Among 11 crystals that contain cadmium, the one with a maximum zone-centre phonon frequency without LO shift of 821 cm⁻¹, within 20 cm⁻¹, is sought. Candidates are calculated one after another with SevenNet-0, using SevenNet.

The table below lists the bulk modulus of each candidate as obtained in earlier calculations.

```
candidate    structure  bulk modulus (GPa)
Mg6Cd2CN        P4/mmm                66.9
Mg2ZnCd2Te5        R3m                36.6
MgZnCd3Te5         R3m                35.9
Cd3Cu4O7          Imm2                88.9
ZnCd4Te4Se         R3m                35.6
ZnCdGeO4          Imma               131.6
Cd3HgSeS3         P3m1                48.4
Mg5Cd3S8           P-4                53.8
ZnCdSnO4          Imma               124.3
Mg6CdSn         P4/mmm                38.9
MgAl4CdO8        F-43m               176.1
```

Among crystals that contain cadmium, earlier calculations indicate that those with a higher bulk modulus generally also have a higher maximum zone-centre phonon frequency without LO shift, and the selection was made on this basis. ZnCdGeO4 is calculated first and gives 595 cm⁻¹. The value falls short of the target. The next candidate therefore has a higher bulk modulus: MgAl4CdO8, at 176.1 GPa, which gives 816 cm⁻¹. MgAl4CdO8 yields 816 cm⁻¹, which satisfies the target of 821 cm⁻¹, and the search ends after two runs.